The question is this. At which pressure does the lattice parameter a of Al2B2SbN3 (P3m1) reach 3.09 Å, within 0.01 Å? We answer it with calculations using PET-OMAD-S in UPET. Not every setting can be computed. The runs are limited to 0, 5, 10, 15 and 20 GPa.

The search begins at 0 GPa, and this run gives 3.16 Å. Here the result is too high. Since pressure usually shortens the lattice parameters, we can tell where to look rather than guess. The next run uses 5 GPa, and it yields 3.12 Å. The last two runs define a straight line. It meets the target at about 8.8 GPa, so we take the nearest setting, 10 GPa. The result is 3.09 Å. This is within the tolerance of the target, so the search ends after three runs.